Search log for TaNb3N4 (P-6m2): which biaxial strain in the (10-10) plane gives a volume per atom of 10.339 Å³, with a tolerance of 0.010 Å³? Each point is an LDA calculation in SIESTA 5.4.2. Runs can be done at 0, +0.5, +1 and +1.5 % only.

A first run is made at +0.5 % and gives 10.406 Å³.
Because stretching a crystal usually gives it more volume, a value that is too high means stepping toward 0 %. Result: 10.337 Å³.
This meets the tolerance. Search finished.